### Determination of the share of Si replaced by Ga that yields a target lattice parameter c in HfSi2 (Cmcm)

The aim is to identify the share of Si replaced by Ga for which HfSi2 (Cmcm) exhibits a lattice parameter c of 3.650 Å within 0.002 Å. The calculations employ PET-OMAD-S as implemented in UPET. In the present work, only the settings 0, 2.78, 5 and 12.5 % were accessible to calculation.

At 2.78 %, the first result is 3.646 Å.
The result falls short of the target. As the direction of the dependence is not yet known, a further run at 5 % is performed, yielding 3.651 Å.
This falls within the tolerance, and the search is accordingly concluded.
From the interpolated results, exactly 3.650 Å corresponds to a setting of about 4.56 %.